The aim was to find which of 13 sheets that contain zirconium had an ionisation energy of 6.8 eV, within 0.1 eV. The ionisation energy was calculated for one candidate at a time with rev-vdW-DF2 in VASP. The table below lists the band gap of the candidates, taken from earlier calculations.

```
candidate	form	band gap (eV)
ZrSe3	single layer	0.33
ZrSn2Se6	single layer	0.22
ZrPbBr6	single layer	2.69
ZrHfSe4	single layer	0.46
ZrHfSn2S8	single layer	1.26
ZrS3	2 layers	1.06
ZrSeS	2 layers	0.56
ZrHf2TiSe8	single layer	0.15
ZrHf2Se6	2 layers	0.38
ZrSnF6	2 layers	4.13
ZrI2	single layer	0.45
Zr2Se3S	single layer	0.47
ZrSe2	2 layers	0.33
```

Earlier results for sheets that contain zirconium showed that those with a larger band gap mostly had a higher ionisation energy. This guided the choice of candidates.

1. The first candidate was ZrSe3, with an ionisation energy of 5.4 eV.
2. The value fell short of the target, so the search moved to a larger band gap, taking ZrPbBr6 (2.69 eV). It gave 7.1 eV.
3. Being too high, this pointed to a crystal with a smaller band gap. The choice was ZrHfSn2S8, with 1.26 eV, and it gave 6.8 eV.

This crystal satisfied the target within the tolerance, and no further candidates were checked.